### Finding the thickness of a hydrogen-capped film with (110) faces that gives SiGe (zinc blende) a set band gap

We want the thickness of a hydrogen-capped film with (110) faces at which the band gap of SiGe (zinc blende) reaches 1.5 eV, within 0.1 eV. revTPSS calculations in VASP 6.6.1 answer this. The geometries are those relaxed with PBE, not with the method used for the values. Only a fixed set of settings is available: 4, 5.9, 7.9 and 9.9 Å.

At 7.9 Å the calculation gives 1.2 eV. This is below the target. We do not yet know the direction, so a second run at 4 Å follows. It yields 2.2 eV. Between 4 Å and 7.9 Å the value crosses the target. At 5.9 Å, inside this range, we find 1.5 eV. This lies within the tolerance of the target, so the search ends.

Here are all the runs in order.

| thickness (Å) | band gap (eV) |
|---|---|
| 7.9 | 1.2 |
| 4 | 2.2 |
| 5.9 | 1.5 |